# Mean nearest-neighbour distance across crystals of space group P-6m2 that contain selenium: locating a match

One candidate at a time, PBE calculations in VASP 6.6.1 give the mean nearest-neighbour distance of 13 crystals of space group P-6m2 that contain selenium until one reaches 2.469 Å, within 0.020 Å. Known in advance, the mean atomic mass of each candidate is listed below:

```
candidate     mean atomic mass (u)
La2HfSe2N2                   91.75
YHSe                         56.30
TaInSe2                     113.43
Cd2TeSe                     107.85
Ti2P4Se                      42.66
Al4AsPSe3                    50.08
In2Se2S                      83.93
Sc2Te2Se                     84.82
Pd2TeSe                     104.85
Ba2Hf2Te3Se3                125.14
TaCdSe2                     112.83
Li6SeC                       16.58
Ta2SeC                      113.22
```

Earlier results for crystals of space group P-6m2 that contain selenium show that a higher mean atomic mass mostly goes with a larger mean nearest-neighbour distance. This guides the choice. Ba2Hf2Te3Se3 comes first, with a mean nearest-neighbour distance of 2.961 Å. Too high. A crystal with a lower mean atomic mass comes next: YHSe, at 56.30 u. It gives 2.466 Å. The search ends with YHSe, at 2.466 Å, after two runs.